**Target shear modulus among crystals of space group Pmm2**

The search covers 16 crystals of space group Pmm2 and looks for a shear modulus of 79.4 GPa within 4.0 GPa. Each candidate is calculated in turn with PBE in CP2K 2026.2.

From earlier calculations, the candidates have the following values of formation energy:

| candidate | formation energy (eV/atom) |
|---|---|
| BaSrTiSnO6 | -2.58 |
| GeSn2Pb | 0.12 |
| TiVGe2 | -0.27 |
| Al3Ir | -0.43 |
| AlGaSbAs | -0.28 |
| SrHf7 | 0.28 |
| TaNbP2 | -1.02 |
| PtIrWMo | -0.32 |
| Si5GeSn2 | 0.12 |
| GeSn2Pb5 | 0.18 |
| PdIrSi2 | -0.49 |
| AlGaSbP | -0.29 |
| TiAl3 | -0.25 |
| Al4SbAs3 | -0.40 |
| AlGaPN | -0.49 |
| Ta2SiGe | -0.20 |

Among crystals of space group Pmm2, earlier results show that a higher formation energy mostly goes with a lower shear modulus. This guides the choice of candidates.

The first candidate is Al3Ir, with a shear modulus of 41.9 GPa. The result lies below the target, so the search moves to a lower formation energy. TaNbP2, at -1.02 eV/atom, gives 122.3 GPa. Next, with a higher formation energy: PdIrSi2 (-0.49 eV/atom), giving 77.6 GPa. With this crystal the target 79.4 GPa is met, and the search ends after three runs.